### Searching for a wanted bulk modulus across crystals of 5 elements

The task is to pick, from 13 crystals of 5 elements, a crystal whose bulk modulus is 108.3 GPa, give or take 7.0 GPa. Each candidate is calculated in turn with MACE-MPA-0, using MACE.

Here are the candidates together with their formation energies, taken from earlier calculations.

```
candidate,formation energy (eV/atom)
AlGaInSb2As (C2),-0.19
SiGeCSO (Cc),-0.55
AlGa2In2SbAs4 (Cm),-0.27
ZrHfSiSnO8 (I-4m2),-2.86
TiSiGeSnO8 (P1),-2.36
HfTi2Nb3C5N (Cm),-0.88
ZrHfSiGeO8 (I-4),-2.98
AlGa3InSbAs4 (Cm),-0.29
Ba2CaGe4PbO12 (I4/mmm),-2.04
Zn2Cu4GeSnSe8 (Amm2),-0.38
Li4GeSn3N4O4 (P1),-1.05
Al3InSbAs2P (Pmm2),-0.35
Mg6ScAl2GaO12 (Pm),-2.73
```

When we choose among the candidates, a pattern from earlier results helps. In crystals of 5 elements, those with a higher formation energy mostly have a lower bulk modulus.

To begin, we calculate AlGa2In2SbAs4 and obtain a bulk modulus of 54.8 GPa. Too low, so next comes Li4GeSn3N4O4 with a lower formation energy of -1.05 eV/atom, giving 65.8 GPa. Too low. So the next pick has a lower formation energy. Ba2CaGe4PbO12, with -2.04 eV/atom, gives 157.7 GPa. The search has now run its course without finding the crystal it was looking for. Based on the results and the rule we followed, the formation energy of that crystal should lie between -2.04 eV/atom and -1.05 eV/atom. The remaining candidates all lie outside this range. For reference, the closest result was that of Li4GeSn3N4O4, at 65.8 GPa.